### Finding the pressure that gives Al2HgTe4 (I-4) a chosen density

Target: a density of 5.919 g/cm³ ± 0.030 g/cm³ for Al2HgTe4 (I-4). Setting varied: pressure. Method: PBEsol, run in GPAW. Runs are possible only at the following settings: 0, 1, 2 and 4 GPa.

The first run, at 0 GPa, gives 5.749 g/cm³.

The result so far is too low. As pressure raises the density, the search moves to 1 GPa, which yields 5.925 g/cm³. That is within the tolerance. The search stops here, after two runs.